### The formation energy of crystals that contain copper: locating a crystal with a wanted value

Here it is shown how one of 13 crystals that contain copper can be found with a formation energy within 0.050 eV/atom of -1.574 eV/atom. Each calculation is made with SevenNet-0 in SevenNet 0.13.0 and covers a single candidate.

The table below gives the mean nearest-neighbour distance for each candidate, as obtained in earlier calculations.

| candidate | mean nearest-neighbour distance (Å) |
|---|---|
| AlGaCu2O4 (Pc) | 1.85 |
| Li2Cu4BiAsO8 (P4mm) | 1.96 |
| InCu (P4/mmm) | 2.85 |
| NiCu2S3 (P-6m2) | 2.20 |
| Co3Cu (R-3m) | 2.49 |
| MnNi4Cu3 (I4/mmm) | 2.53 |
| InCuSe2 (I-42d) | 2.50 |
| Al2CuPt (P4/mmm) | 2.65 |
| InCuO (Aem2) | 2.00 |
| In2CuAu (Cmmm) | 2.79 |
| Zr6CuAu2 (C2/m) | 2.96 |
| InCuAgIr (Pmmm) | 2.77 |
| CoCu2 (CdI2 type) | 2.50 |

Among crystals that contain copper, a larger mean nearest-neighbour distance has mostly been found together with a higher formation energy in earlier results. The search is guided by this rule.

1. First, InCu is calculated, and a value of 0.110 eV/atom is found.
2. A smaller mean nearest-neighbour distance should bring the value down, so AlGaCu2O4 is chosen, with 1.85 Å. Its result is -1.550 eV/atom.

With this crystal the target is reached, so no further candidates need to be calculated.